**Screening crystals that contain phosphorus by Debye temperature**

Which of 15 crystals that contain phosphorus has a Debye temperature of 403 K, within 10 K? Debye temperature is calculated one candidate at a time with PBEsol in the unnamed code. Mean atomic mass is known for all candidates and listed here:

```
candidate     structure  mean atomic mass (u)
GaIn3P4              Cm                    67
AlGa5As3PN2          Pm                    55
Ga5AsP4             R3m                    55
Mg2GeSnAs2P2         C2                    56
Al5AsP3N            R3m                    32
Pb3BPO3        P6_3/mmc                    89
Ga5InP6            P3m1                    54
Na7Ag2P3           C2/m                    39
AlIn4P5             R3m                    64
Ga4As3P            Amm2                    67
AlGa3PN3             Cm                    39
Ga5BP6               Cm                    45
In2AsP           Pmn2_1                    84
LaScP            I4/mmm                    72
Al2In3P5           Imm2                    55
```

For crystals that contain phosphorus, earlier results link a higher mean atomic mass mostly to a lower Debye temperature, which guides the next choice.

AlGa3PN3 first: 570 K.

The result is too high, so GaIn3P4 follows, its mean atomic mass higher at 67 u. Result 319 K.

The last two results, joined by a straight line, reach the target at a mean atomic mass of approximately 58 u. The next candidate is therefore Mg2GeSnAs2P2 (56 u), giving 296 K.

Contrary to the guide, Mg2GeSnAs2P2 is further off. Mean atomic mass alone does not set the result. Continuing. As the result falls short of the target, the next candidate should have a lower mean atomic mass. Ga5BP6, at 45 u, is chosen and yields 483 K.

Linear estimate from the last two results: mean atomic mass about 50 u. Closest remaining is Ga5InP6, at 54 u, giving 398 K.

This is the crystal sought, found after five runs.